For Be3CdO4 (Pm), the biaxial strain in the (001) plane is sought at which the density equals 4.26 g/cm³ to within 0.01 g/cm³. The runs are done with CHGNet 0.3.0 in the chgnet package. Runs are available only at -1.5, 0, +1.5 and +3 %.

Starting at 0 % gives a value of 4.33 g/cm³. So far the value was too high. The next setting, +3 %, lies on the side indicated by the fact that stretching a crystal usually lowers its density. Its result was 4.19 g/cm³. A linear estimate from the last two results puts the target near +1.5 %. The closest setting is +1.5 %, which gives 4.26 g/cm³. The value is close enough to the target, so no further run is needed. The search took three runs.